### A crystal with the wanted degree of spin polarisation near the Fermi level among crystals that contain thulium

Task: among 9 crystals that contain thulium, locate one whose degree of spin polarisation near the Fermi level lies within 1 % of 75 %. Each candidate gets its own PBEsol calculation in VASP. Earlier calculations supply the mean nearest-neighbour distance of the candidates. They appear in the following table.

\begin{tabular}{lr}
\hline
candidate & mean nearest-neighbour distance (Å) \\
\hline
TmInAu2 (Heusler) & 2.978 \\
TmNiBi (half-Heusler) & 2.768 \\
TmCd (CsCl type) & 3.204 \\
TmNiSb (half-Heusler) & 2.711 \\
TmN (rock salt) & 2.376 \\
TmInCu2 (Heusler) & 2.827 \\
TmMg3 (Cu3Au type) & 3.297 \\
TmInFe2 (Heusler) & 2.766 \\
TmAl3 (Cu3Au type) & 2.957 \\
\hline
\end{tabular}

For crystals that contain thulium, earlier results link a larger mean nearest-neighbour distance to a lower degree of spin polarisation near the Fermi level in most cases. That guides which candidate comes next. We begin the search at TmNiSb, which yields 89 %. Too high. We pick TmMg3 with a larger mean nearest-neighbour distance of 3.297 Å and obtain 74 %. That settles it. This crystal is the one sought, found after two runs.